Among 14 films with (010) faces, a crystal is sought whose surface energy lies within 0.07 J/m² of 0.98 J/m². The surface energy is obtained candidate by candidate from PET-MAD-S 1.6+D3(BJ) calculations in UPET. Earlier calculations provide the mean nearest-neighbour distance for every candidate, as set out in the following table.

| candidate | crystal structure | film | mean nearest-neighbour distance (Å) |
|---|---|---|---|
| Al2Ga2InAs5(010) | Cm | 4.1 Å | 2.421 |
| GaB2AsN2(010) | Cm | 7.5 Å | 1.677 |
| SiGeO4(010) | Cmmm | 9.2 Å | 1.791 |
| AlGa2As3(010) | Cmc2_1 | 6.9 Å | 2.393 |
| Cd4SeS3(010) | Cm | 6.4 Å | 2.493 |
| InAgS2(010) | Pna2_1 | 8.2 Å | 2.443 |
| In3Sb2P(010) | Imm2 | 20.1 Å | 2.641 |
| CaC2(010) | C2/c | 4.1 Å | 1.640 |
| ZrHfO4(010) | P2_1/m | 5.2 Å | 2.010 |
| Al2GaInN4(010) | Cm | 4.9 Å | 1.864 |
| MgZnF4(010) | Cmmm | 13.5 Å | 1.961 |
| Cd2HgTe2S(010) | Imm2 | 8.9 Å | 2.646 |
| Al2GaAs2P(010) | Imm2 | 12.0 Å | 2.385 |
| Si2GeN4(010) | P2_1/m | 7.4 Å | 1.698 |

Among films with (010) faces, earlier results indicate that a larger mean nearest-neighbour distance mostly goes with a lower surface energy. The selection of candidates is guided accordingly. The first candidate is AlGa2As3(010), whose surface energy comes out as 0.78 J/m². Because the result is too low, a candidate with a smaller mean nearest-neighbour distance followed, namely ZrHfO4(010) with 2.010 Å. The calculated value is 2.15 J/m². A linear estimate from the last two results suggests a mean nearest-neighbour distance of roughly 2.337 Å. The closest remaining candidate is Al2GaAs2P(010), with 2.385 Å, whose calculation yielded 1.03 J/m². This identifies the crystal sought, and no further candidates need to be examined.